### Tuning the volume per atom of V2Al5 (P4/mbm) by biaxial strain in the (001) plane

At what biaxial strain in the (001) plane would the volume per atom of V2Al5 (P4/mbm) reach 15.68 Å³, within 0.02 Å³? Calculations with PBEsol in Quantum ESPRESSO were used to find out. Only a fixed set of settings was available for the simulations: -0.5, 0, +0.5 and +1 %.

The initial run was made at 0 % and gave 15.42 Å³.

With the current value too low, the search drew on a basic fact: stretching a crystal usually gives it more volume. Following it, the next run was made at +0.5 % and gave 15.54 Å³.

According to a linear estimate from the last two points, the target lay at about +1.08 %. The run at +1 %, the nearest setting, gave 15.67 Å³.

The run at +1 % gave 15.67 Å³, close enough to 15.68 Å³, and the search ended after three runs.